Reaching a target band gap in Mo4Se7S (Cm) by adjusting the biaxial strain in the (100) plane

At what biaxial strain in the (100) plane does the band gap of Mo4Se7S (Cm) come to 0.567 eV, within 0.005 eV? Calculations with LDA in CP2K answer this. The atomic positions and cell shapes were relaxed in advance, using PBE+D3(BJ). The available settings are limited to 0, +0.8, +1.6 and +2.4 %.

Our first try is at +1.6 %, which gives 0.625 eV. Too high so far. To see which way the value moves, we make a second run at +0.8 %, which gives 0.651 eV. The change took us further from the target, so the next setting is +2.4 %, on the opposite side. It yields 0.564 eV. This lies within the tolerance around the target of 0.567 eV, and the search stops after three runs.